### Screening crystals that contain lead for a crystal with a given Young's modulus

Which of 16 crystals that contain lead has a Young's modulus of 109.1 GPa, within 5.0 GPa? We answer this by calculating candidates one by one with MACE-MPA-0 in MACE. We begin from the mean nearest-neighbour distance of each candidate, known from earlier calculations and shown in the table below.

```
candidate,mean nearest-neighbour distance (Å)
V4Ni4Si3Pb (P-43m),2.3911
PbBiSbO6 (P312),2.1042
AlAgPbTe4 (I-4),2.7230
Cu6PbSb (P4/mmm),2.7509
MnAgPtPb (F-43m),2.8892
CaTi2PbO6 (Pmm2),1.9738
RuPbO4 (P-42_1m),2.0131
ZrSnPb2O6 (P4/mmm),2.2379
ZrTiPb2O6 (Amm2),2.0272
SnPb3Te4 (Cmmm),3.2466
Au2PbO4 (I4_1/a),2.1221
CdPb2Te3 (P-3m1),3.1770
Ge2PbC (R3m),2.1856
KPbBr3 (cubic perovskite),3.2358
SnPb5O8 (P4_22_12),2.1663
CsSnPbBr5 (Fmmm),2.9941
```

Since earlier results for crystals that contain lead show that a larger mean nearest-neighbour distance mostly goes with a lower Young's modulus, this trend serves as a guide in the search.

The search opens with Ge2PbC, whose Young's modulus is 61.6 GPa. Since the result is too low, we move to CaTi2PbO6, whose mean nearest-neighbour distance of 1.9738 Å is smaller. Its result is 106.8 GPa. This is the crystal we wanted, and the search ended after two runs.